Finding the biaxial strain in the (0001) plane that gives MoTeSe (R3m) a chosen mean nearest-neighbour distance

Let's find the biaxial strain in the (0001) plane at which the mean nearest-neighbour distance of MoTeSe (R3m) hits 2.5793 Å, within 0.0020 Å. We use UPET with PET-OMat-S+D3(BJ) for each run. The list of possible settings is short: -2.4, -1.2, 0, +1.2 and +2.4 %. Nothing outside that list can be run.

First we try 0 %. The result is 2.5945 Å. Here the physics tells us where to go: stretching a crystal usually moves its atoms apart. Our value is too high, so we step to -2.4 % and get 2.5797 Å. The answer is -2.4 %, with 2.5797 Å. That makes two runs altogether.